Search among crystals that contain aluminium for a given minimum direct gap

The search is for a crystal among 11 crystals that contain aluminium whose minimum direct gap is 1.28 eV within 0.10 eV. Calculations with PBEsol+D3(BJ) in GPAW are done for one candidate at a time. The structures used were not relaxed with the present method but had been relaxed earlier with PBEsol.

For each candidate, the mean atomic mass is already available:

| candidate | mean atomic mass (u) |
|---|---|
| Al4GaSb5 (Imm2) | 78.6 |
| Al3GaB2N6 (P31m) | 21.4 |
| AlIn3As2P2 (Cm) | 72.9 |
| AlGa2AsP2 (Imm2) | 50.5 |
| Al3Ga2InP6 (Cm) | 43.4 |
| AlInO3 (R32) | 38.0 |
| AlAuO2 (P6_3/mmc) | 64.0 |
| AlGa2InS6 (Cm) | 47.4 |
| Al2AsPO8 (I-4) | 24.0 |
| InAlSb2 (P3m1) | 96.3 |
| AlGaInSb3 (Imm2) | 96.1 |

Previous results on crystals that contain aluminium were used as a guide. For these, a higher mean atomic mass has mostly been accompanied by a smaller minimum direct gap.

AlInO3 was calculated first and gives 2.80 eV.

To bring the result down, AlIn3As2P2 was tried, having a higher mean atomic mass of 72.9 u. It gives 0.55 eV.

A straight line through the last two results puts the target at a mean atomic mass of about 61.6 u. Of the remaining candidates, AlAuO2 comes nearest (64.0 u), and it gives 1.70 eV.

No crystal meeting the criterion was identified in three runs. The required mean atomic mass is estimated to lie between 64.0 u and 72.9 u, judging from the results obtained and the rule followed in the search. None of the candidates not yet computed has a value in that range. The best result was recorded for AlAuO2: 1.70 eV.